Among 12 crystals that contain mercury, the aim is to find a crystal with a minimum direct gap of 0.509 eV, within 0.070 eV. Each candidate is calculated in turn, using HSEsol in VASP 6.6.1. Structural relaxation was carried out earlier with PBEsol, and the relaxed structures served as input for these calculations.

The following table lists the known mean atomic mass of each candidate.

```json
[
  {"candidate": "HgS", "structure": "zinc blende", "mean atomic mass (u)": 116.33},
  {"candidate": "MgHgS2", "structure": "P-4m2", "mean atomic mass (u)": 72.25},
  {"candidate": "CdHgTeSe", "structure": "R3m", "mean atomic mass (u)": 129.89},
  {"candidate": "Cu2HgSiTe4", "structure": "I-42m", "mean atomic mass (u)": 108.27},
  {"candidate": "ZnHgS2", "structure": "P3m1", "mean atomic mass (u)": 82.52},
  {"candidate": "HgCdSe2", "structure": "P3m1", "mean atomic mass (u)": 117.74},
  {"candidate": "MgHgTeSe", "structure": "Pmm2", "mean atomic mass (u)": 107.87},
  {"candidate": "MgHg2Te3", "structure": "I-4m2", "mean atomic mass (u)": 134.71},
  {"candidate": "MgHgTeSe", "structure": "P3m1", "mean atomic mass (u)": 107.87},
  {"candidate": "MgHgO2", "structure": "P-4m2", "mean atomic mass (u)": 64.22},
  {"candidate": "LiHgPO4", "structure": "Pnma", "mean atomic mass (u)": 43.21},
  {"candidate": "HgZnTe2", "structure": "R3m", "mean atomic mass (u)": 130.29}
]
```

Since, among crystals that contain mercury, the minimum direct gap has mostly been smaller where the mean atomic mass is higher, the workflow takes this into account when choosing the next candidate. For Cu2HgSiTe4, the first crystal calculated, the minimum direct gap is 0.766 eV. With the last result too high, HgCdSe2 is chosen next for its higher mean atomic mass of 117.74 u. Its calculation gives 0.493 eV. Since the result lies within the tolerance around the target of 0.509 eV, this crystal is the one sought, and the search is complete.